## Screening crystals of space group P4mm that contain palladium by elastic constant C13

The question is which of these 11 crystals of space group P4mm that contain palladium has an elastic constant C13 of 144.97 GPa, within 5.00 GPa. The elastic constant C13 is calculated with PET-OMat-S in UPET 0.3.1, one candidate at a time. The table lists the formation energy for each candidate, as obtained in earlier calculations.

```
candidate	formation energy (eV/atom)
Mn2Ni3Pd3	-0.1580
Ba2Pd4Sb3P	-0.7051
Ba2Pd4Bi3P	-0.5584
Ba2Pd4As3P	-0.7571
MnFe3Ni3Pd	-0.0368
CoNiPdPt	-0.0353
Cd3CoAgPd3	-0.0304
Co2Pd2RuSi5	-0.3458
Mn2Fe2Ni3Pd	-0.0386
FeCo2Pd	0.0136
Ni2PdPt	-0.0235
```

In earlier results for crystals of space group P4mm that contain palladium, the formation energy and the elastic constant C13 mostly rise together. A higher formation energy therefore points to a higher elastic constant C13, and that guides the choice. I started with Ba2Pd4Bi3P and got an elastic constant C13 of 39.87 GPa. To bring the value up, the next candidate has a higher formation energy: Ni2PdPt (−0.0235 eV/atom). The result is 172.80 GPa. The straight line through the two most recent results crosses the target at a formation energy of about −0.1355 eV/atom. Mn2Ni3Pd3, at −0.1580 eV/atom, is the closest candidate left and gives 125.49 GPa. Drawing a straight line through the last two results gives a formation energy of roughly −0.1026 eV/atom. The closest remaining match is Mn2Fe2Ni3Pd at −0.0386 eV/atom, with a result of 147.52 GPa. That matches the target within the tolerance, so the search stops with this crystal.